Which biaxial strain in the (100) plane gives the target mean nearest-neighbour distance for SrTaNO2 (I4/mcm)

I searched for the biaxial strain in the (100) plane that gave SrTaNO2 (I4/mcm) a mean nearest-neighbour distance of 2.1449 Å within 0.0020 Å, calculating each setting with r2SCAN in the unnamed plane-wave code. The calculations could only be run at 0, +1.5, +3 and +4.5 %.

I started at +3 %, which gave 2.1697 Å. Since stretching a crystal usually moves its atoms apart and the current value was too high, the next run went to +1.5 %. That run gave 2.1569 Å. From a linear estimate based on the last two runs, the target lay at about +0.1 %. I used 0 %, the nearest setting available, and got 2.1445 Å. With that run inside the tolerance, the search was complete after three runs.

Here are all the runs described above, in the order I ran them:

```
strain (%)  mean nearest-neighbour distance (Å)
3                                        2.1697
1.5                                      2.1569
0                                        2.1445
```